The 11 candidates are crystals that contain gallium, and the aim is a mean nearest-neighbour distance of 2.460 Å within 0.030 Å. Calculations use PBEsol in the unnamed plane-wave code, one candidate per run. Known in advance for all candidates is the mean atomic mass, given in the following table.

\begin{tabular}{lrr}
\hline
candidate & structure & mean atomic mass (u) \\
\hline
Al3GaPt2 & Pn-3m & 90.1 \\
AlGaInBP4 & Pm & 43.3 \\
Al2Ga3SbP4 & R3m & 50.9 \\
Ga4AsN3 & P3m1 & 49.5 \\
CaTiGa4 & P6/mmm & 61.1 \\
Sr3TaGa3Si2O14 & P321 & 40.6 \\
Al4GaInN6 & Cm & 31.4 \\
AlGaInP3 & Imm2 & 50.7 \\
Sc3GaN4 & C2/c & 32.6 \\
AlGa4SbAs4 & Cm & 72.7 \\
AlGa3P4 & P3m1 & 45.0 \\
\hline
\end{tabular}

The choice was guided by earlier results for crystals that contain gallium: where the mean atomic mass is higher, the mean nearest-neighbour distance is mostly larger as well.

A first calculation, for Sr3TaGa3Si2O14, gives 1.838 Å.

The result is too low, so a crystal with a higher mean atomic mass is taken next: Al3GaPt2, with 90.1 u. It gives 2.554 Å.

To bring the result down, AlGa4SbAs4 is calculated next, with a lower mean atomic mass of 72.7 u. It gives 2.468 Å.

This crystal matches the target, so the search is stopped. Total: three runs.